Finding the shear strain between [100] and [001] that gives Fe2CoPd (P4/mmm) a chosen Fermi velocity

We look for the shear strain between [100] and [001] that brings the Fermi velocity of Fe2CoPd (P4/mmm) to 3.587 ×10⁵ m/s, within 0.006 ×10⁵ m/s, using WC calculations in FLEUR. The crystal structures were relaxed beforehand with PBEsol. Runs are possible only at the following settings: 0, +1.5, +3 and +4.5 %.

First run: +3 %, giving 3.540 ×10⁵ m/s.

Too low. With one run the direction is unknown, so a second run is made at 0 %. It gives 3.612 ×10⁵ m/s.

By a straight line through the last two points, the target lies at about +1.0 %. +1.5 % is nearest and gives 3.583 ×10⁵ m/s.

This meets the target: +1.5 % gives 3.583 ×10⁵ m/s, after three runs.